One of 13 crystals of space group P-3m1 with a maximum zone-centre phonon frequency without LO shift of 682.5 cm⁻¹, within a tolerance of 20.0 cm⁻¹, is sought. The candidates are calculated in turn with SevenNet-0+D3(BJ), using SevenNet. The candidates are listed below together with their mean atomic mass, which is already known.

| candidate | mean atomic mass (u) |
|---|---|
| ZrHf2Se6 | 102.4 |
| YGa2InO6 | 43.9 |
| In2SeS | 85.2 |
| GaInCu2O4 | 47.0 |
| Hf3Se2S4 | 91.3 |
| AlInCu2O4 | 41.6 |
| Rb2BaMgP2O8 | 37.3 |
| Cs4TaBiF12 | 63.9 |
| Mg4ZnCdO6 | 30.9 |
| Ga2InBiO6 | 55.9 |
| WTeSe | 130.1 |
| YScAl2O6 | 28.4 |
| LuGa2InO6 | 52.5 |

Among crystals of space group P-3m1, earlier results indicate that the maximum zone-centre phonon frequency without LO shift is mostly lower where the mean atomic mass is higher. The candidates are selected with this in mind. For the first candidate, GaInCu2O4, the calculation gives 738.8 cm⁻¹. To lower the result, a crystal with a higher mean atomic mass is required, and LuGa2InO6, with 52.5 u, is selected. It gives 676.4 cm⁻¹. The target of 682.5 cm⁻¹ is met within the tolerance, and the search among the crystals ends here.